It is to be determined which of 10 crystals of space group Pm reaches a Debye temperature of 576.68 K, with a tolerance of 10.00 K. The calculations are run one candidate at a time in UPET, with PET-OMAD-S.

From earlier calculations, the following values of mean nearest-neighbour distance are available for the candidates:

| candidate | mean nearest-neighbour distance (Å) |
|---|---|
| Ga3In5Sb5P3 | 2.56 |
| TiTaNbCN2 | 2.09 |
| AlGaInB5N8 | 1.63 |
| AlIn5As3P3 | 2.52 |
| Pt8Si5Ge3 | 2.44 |
| Ag6AsPTe8 | 2.62 |
| AlIn3As3P | 2.51 |
| ZrTa3Si4 | 2.53 |
| Ta2Nb2Si3Ge | 2.62 |
| Si5Sn3 | 2.44 |

For crystals of space group Pm, earlier results indicate that the Debye temperature is mostly lower when the mean nearest-neighbour distance is larger. This trend was applied when selecting candidates. First, ZrTa3Si4 is tried, giving 402.37 K. Since the value is too low, a smaller mean nearest-neighbour distance is looked for. TiTaNbCN2 (2.09 Å) is chosen and gives 576.93 K. This crystal matches the target of 576.68 K within the tolerance and is taken as the result of the search.